# Setting the volume per atom of YCuSe2 (P2_1/c): a search over biaxial strain in the (100) plane

Search over biaxial strain in the (100) plane for YCuSe2 (P2_1/c). Goal: volume per atom 19.87 Å³ ± 0.06 Å³. Each run uses PBEsol in GPAW 26.7.0. Runs are available only at -3, -1.5, 0, +1.5 and +3 %.

Starting at −3 %, the calculation gives 19.68 Å³. The last result was too low. Given that stretching a crystal usually gives it more volume, −1.5 % is chosen next. It yields 19.98 Å³. The search ends without a match. Settings −3 % and −1.5 % are adjacent and bracket the target of 19.87 Å³. Neither result is within tolerance. Closest: −1.5 %, with 19.98 Å³. A straight line between them gives about −2.0 %.